The mean nearest-neighbour distance of Zn2Cd3HgS6 (Cm) should come to 2.4196 Å, within 0.0008 Å. Runs with Stillinger-Weber in LAMMPS search for the strain along [100] under uniaxial stress that gives it. Runs are possible only at -1.2, 0, +1.2 and +2.4 %.

Starting at +1.2 % gives 2.4255 Å. Because stretching a crystal usually moves its atoms apart, a value that is too high points to 0 % as the next setting. It gives 2.4195 Å. This is within tolerance of the target, so the search ends.